## Which biaxial strain in the (100) plane gives Al4CoNi3 (Pmmm) the wanted volume per atom

We search for the biaxial strain in the (100) plane that brings the volume per atom of Al4CoNi3 (Pmmm) to 11.69 Å³, allowing 0.01 Å³, using PBEsol in Quantum ESPRESSO. The setting can take the values -1, 0, +1 and +2 %, and runs at intermediate settings are not possible.

Starting from 0 %, the calculation returns 11.61 Å³. The current result is too low, and stretching a crystal usually gives it more volume. The search accordingly continues with +2 % and obtains 11.82 Å³. A straight line through the last two runs reaches the target at about +0.8 %. The nearest available setting is +1 %, which gives 11.69 Å³. That meets the target of 11.69 Å³ within the tolerance. The search ends after three runs.